Target: a Young's modulus of 60.03 GPa within 8.00 GPa, among 12 crystals of three elements. Each candidate is calculated in turn with PET-OMAD-S+D3(BJ) in UPET. Each candidate's mean nearest-neighbour distance is already known from earlier calculations:

| candidate | structure | mean nearest-neighbour distance (Å) |
|---|---|---|
| In2BN3 | Cmc2_1 | 1.77 |
| Al2SbAs | P3m1 | 2.50 |
| GeSnO4 | Cmmm | 1.92 |
| ScSbSe3 | R3m | 2.68 |
| Al4Se3S | P3m1 | 2.40 |
| Al2SbAs | F-43m | 2.50 |
| Mg4AsBr5 | P-62m | 2.59 |
| LaOF | P4/nmm | 2.48 |
| TiSnO4 | Cmmm | 1.97 |
| WMo3O8 | P-6m2 | 2.02 |
| Y3Sc2N5 | R-3m | 2.32 |
| MoTeSe | Pm | 2.57 |

Earlier results for crystals of three elements show that a larger mean nearest-neighbour distance mostly goes with a lower Young's modulus. This guides the choice of candidates.

First candidate: Al2SbAs (P3m1), 75.92 GPa.

The result is too high, which points to a larger mean nearest-neighbour distance. The next candidate is therefore MoTeSe, with a mean nearest-neighbour distance of 2.57 Å, and it gives 98.84 GPa.

Against the rule of thumb, the result for MoTeSe moved away from the target. Mean nearest-neighbour distance alone does not decide it. Search continues. With the result above the target, we try ScSbSe3, whose mean nearest-neighbour distance of 2.68 Å is larger. Its result is 64.69 GPa.

Close enough to 60.03 GPa, so this is the crystal sought.